The lattice parameter c of BaSrZr2O6 (P4/mmm) is to be brought to 8.215 Å, within 0.008 Å, by adjusting the pressure. All runs use LDA in VASP 6.6.1. Only the settings 0, 3, 6 and 12 GPa are accessible to the calculations.

The run at 0 GPa returns 8.262 Å. At this stage the result is too high. It is known that pressure usually shortens the lattice parameters. The search therefore moves to 6 GPa, where the value is 8.174 Å.

From the last two runs, a linear estimate puts the target at approximately 3.2 GPa. The nearest setting that can be used is 3 GPa, which gives 8.217 Å. The value is sufficiently close to the target of 8.215 Å, and the search is complete after three runs.